TaWS4 (single layer): finding the biaxial strain in its plane that gives the wanted mean nearest-neighbour distance

We want the mean nearest-neighbour distance of TaWS4 (single layer) to be 2.4618 Å, give or take 0.0010 Å. The setting we change is the biaxial strain in its plane. Each run is a PBE calculation in the unnamed code. Keep the available settings in mind. They are 0, +1.2, +2.4 and +3.6 %, and nothing in between.

At +1.2 %, the first run gives 2.4440 Å.

With the value too low, we look to what we know: stretching a crystal usually moves its atoms apart. This points to +2.4 %, which gives 2.4524 Å.

Draw a straight line through the last two results. It hits the target near +3.7 %. We run at +3.6 %, the closest setting we have, and get 2.4614 Å.

Good, that is within the tolerance. No more runs are needed.